Using r2SCAN+SOC in the unnamed plane-wave code, candidates among 12 crystals that contain niobium are calculated one by one until one has a density of states near the Fermi level within 0.02 states/eV per atom of 0.73 states/eV per atom. All structures come from an earlier relaxation with r2SCAN, a different method. Already available for every candidate is its mean atomic mass:

```
candidate   structure  mean atomic mass (u)
TaNbC2           R-3m                  74.5
TiTa2NbN4         R3m                  69.8
TaNb4Mo5       P4/mmm                 103.2
TaNb3N4          R-3m                  64.5
Zr2HfNb2N5        R3m                  61.7
NbAlRhW          P4mm                 101.7
Nb5W2          I4/mmm                 118.9
Ta2NbW5        I4/mmm                 171.8
Ta2NbWMo2        Cmm2                 138.4
NbRuMoC         P-6m2                  75.5
NbWSi2C4         P3m1                  47.6
HfTi2NbSi4       Pmmm                  59.9
```

To choose the next candidate, use the trend seen earlier for crystals that contain niobium: those with a higher mean atomic mass mostly have a higher density of states near the Fermi level.

The search begins with Nb5W2, which gives 0.95 states/eV per atom.

Too high. Next is NbRuMoC, chosen for its lower mean atomic mass of 75.5 u, and it gives 0.58 states/eV per atom.

From the last two results, a linear estimate points to a mean atomic mass of about 93.1 u. Of the remaining crystals, NbAlRhW, at 101.7 u, is nearest. It gives 0.72 states/eV per atom.

Here the crystal meets the target of 0.73 states/eV per atom, and no further candidates need checking.